Searching crystals of four elements for a target maximum zone-centre phonon frequency without LO shift

We look among 14 crystals of four elements for one with a maximum zone-centre phonon frequency without LO shift of 664 cm⁻¹, to within 20 cm⁻¹. Each candidate is calculated separately with PET-OMat-S in UPET 0.3.1. Previous calculations provide the mean nearest-neighbour distance for every candidate:

```
candidate     structure  mean nearest-neighbour distance (Å)
K2WSnO6           Fm-3m                                2.148
Ta2Ge2SnC         I-4m2                                2.362
AlAgRhRu          F-43m                                2.677
AlIn2SbAs4         P3m1                                2.633
Ga3In2Sb3As2         Cm                                2.629
CrFeCoAg          F-43m                                2.629
Zr2CuAgSi4        P-4m2                                2.643
Mg2Hg2SeS3         P3m1                                2.528
Co4AsC2Cl         P-6m2                                2.111
Fe2CoNi8Pt         Amm2                                2.471
InBiTeS2           Imm2                                2.643
La2ScInO6        P4/mmm                                2.216
CoPtSiGe           Pmm2                                2.385
TiAl2CoPt2         Amm2                                2.600
```

Among crystals of four elements, a larger mean nearest-neighbour distance has mostly gone with a lower maximum zone-centre phonon frequency without LO shift in earlier results, and this guides which candidate to try next.

The calculation for TiAl2CoPt2, our first candidate, returns 352 cm⁻¹.

Too low. We move to a crystal with a smaller mean nearest-neighbour distance, namely La2ScInO6 (2.216 Å), which gives 728 cm⁻¹.

Since the value is too high, the next choice is CoPtSiGe, whose mean nearest-neighbour distance of 2.385 Å is larger. It yields 370 cm⁻¹.

The result falls short, so we pick Ta2Ge2SnC, with a smaller mean nearest-neighbour distance of 2.362 Å. Its result is 643 cm⁻¹.

Result of the search: no match. The values computed so far, read against the search rule, place the required mean nearest-neighbour distance between 2.216 Å and 2.362 Å. None of the candidates we have not yet tried lies in that range. The value for Ta2Ge2SnC, 643 cm⁻¹, was the closest.